## The search for a specified volume per atom among crystals of space group P3m1

Which of 10 crystals of space group P3m1 has a volume per atom of 11.830 Å³, to within 0.700 Å³? To answer this, the volume per atom is calculated for one candidate at a time, with PBEsol in GPAW 26.7.0. The mean atomic mass of each candidate is known already. The values are these:

```
candidate  mean atomic mass (u)
CoNiCu                     60.4
CuAuSnBi                  147.1
TiMo2SiC4                  39.5
Ge5PbC2                    74.3
Cd2TeS                     96.1
ZrVWC3                     60.3
Hf2AlCu                   111.9
MgZnCdTe3                  97.5
Au2ICl                    139.1
CoRh                       80.9
```

Among crystals of space group P3m1, a higher mean atomic mass has mostly gone together with a larger volume per atom in earlier results, and this is used to choose among the candidates.

First, Au2ICl is calculated, giving 29.371 Å³. As the result lies above the target, the next choice is CoNiCu, with a lower mean atomic mass of 60.4 u. It gives 10.754 Å³. Since the value falls short of the target, the next candidate should have a higher mean atomic mass. This is CoRh, at 80.9 u, which yields 12.296 Å³. This is the crystal that was sought, so the search stops after three runs.